For W3Si5Ge (Imm2), we need the thickness of a film with (010) faces at which its density of states near the Fermi level comes to 0.509 states/eV per atom within 0.003 states/eV per atom. We find it with PBE runs in CP2K. The available settings are 4.9, 9.8, 14.6 and 19.5 Å, and runs are limited to these.

The first run, at 19.5 Å, gives 0.358 states/eV per atom.

Because the first run already sat at one end of the range and came out too low, the search can only move to one side. With 9.8 Å, the result is 0.509 states/eV per atom. The target of 0.509 states/eV per atom is thus met within the tolerance after two runs.